**The biaxial strain in the (001) plane at which SnCO4 (I-4) reaches a chosen volume per atom**

The task was to determine the biaxial strain in the (001) plane that brings the volume per atom of SnCO4 (I-4) to 12.493 Å³ within 0.008 Å³. I used PET-OMAD-S in UPET for this. Please keep in mind that the runs are restricted to -2.4, -1.2, 0, +1.2 and +2.4 %.

The calculation at 0 %, the first of the series, gave 12.420 Å³.
With the result too low, I relied on the fact that stretching a crystal usually gives it more volume. That points towards +1.2 %, which gave 12.472 Å³.
The value moved toward the target without reaching it. Continuing in the same direction, the run at +2.4 % gave 12.510 Å³.
No setting meets the requirement. The target of 12.493 Å³ lies between the results for +1.2 % and +2.4 %, which are neighbouring settings, but neither result is within the tolerance. The closer of the two is +2.4 %, with 12.510 Å³. A straight line between the two results reaches 12.493 Å³ at about +1.9 %.